Selecting from crystals of space group Cm by mean nearest-neighbour distance

Which of 10 crystals of space group Cm has a mean nearest-neighbour distance of 2.492 Å, within 0.030 Å? We calculate the mean nearest-neighbour distance one candidate at a time with rev-vdW-DF2 in VASP 6.6.1.

The candidates and their known mean atomic masses:

```
candidate,mean atomic mass (u)
SrSn3O4,63
Mn3GeO4,38
GeSnSb4Te4S4,94
CdSn7O8,67
MgGeSn2O4,50
Ga3Sb3As4P2,78
W3MoTe4Se4,123
Cu3PbO4,58
BiSbTeSeS,114
Ni3GeO4,39
```

Earlier results for crystals of space group Cm show that those with a higher mean atomic mass mostly have a larger mean nearest-neighbour distance. We use this to guide the choice.

Mn3GeO4 comes first. Its mean nearest-neighbour distance is 2.019 Å. Since the value is too low, we choose Ga3Sb3As4P2, with a higher mean atomic mass of 78 u, and obtain 2.507 Å. The result satisfies the target 2.492 Å, so the search ends here. It takes two runs.